The mean nearest-neighbour distance of YSc2In3N6 (C2/m) as a function of biaxial strain in the (010) plane

At what biaxial strain in the (010) plane is the mean nearest-neighbour distance of YSc2In3N6 (C2/m) equal to 2.276 Å, within 0.001 Å? We settle this with PBEsol calculations in GPAW. Calculations can be done at 0, +0.5, +1 and +1.5 % and at no other settings.

Our first calculation is at +0.5 %, and it gives 2.271 Å.

The current value is too low. From physics, stretching a crystal usually moves its atoms apart, so the search moves on to +1 %. The result is 2.276 Å. This lands close enough to 2.276 Å, and we stop.